The aim is to determine at which pressure the density of In4As3P (R3m) reaches 5.57 g/cm³, within 0.02 g/cm³. This is addressed with calculations at the PET-OMAD-S level in UPET. Calculations are available only at 0, 1, 2 and 4 GPa.

A first calculation at 0 GPa yields 5.39 g/cm³.

Because pressure raises the density, a value that is too low points to 1 GPa as the next setting. This run gives 5.49 g/cm³.

A linear estimate from the last two runs places the target at about 1.8 GPa. The run is made at 2 GPa, the nearest available setting, and gives 5.57 g/cm³.

With this result inside the tolerance, the search is complete after three runs.

For reference, all runs are collected in the table below in chronological order.

| pressure (GPa) | density (g/cm³) |
|---|---|
| 0 | 5.39 |
| 1 | 5.49 |
| 2 | 5.57 |